For Ti2Ga2GeSn (P4mm), the aim is to find the strain along [110] under uniaxial stress at which the volume per atom comes to 17.572 Å³, within 0.010 Å³, using PBEsol calculations in GPAW 26.7.0. Only the settings -1, -0.5, 0, +0.5 and +1 % were available for the runs.

At 0 %, the first run yields 17.627 Å³.

It is known that stretching a crystal usually gives it more volume. With the present value too high, the next run therefore uses −0.5 %, which yields 17.568 Å³.

Since this result is close enough to the target of 17.572 Å³, the search ends.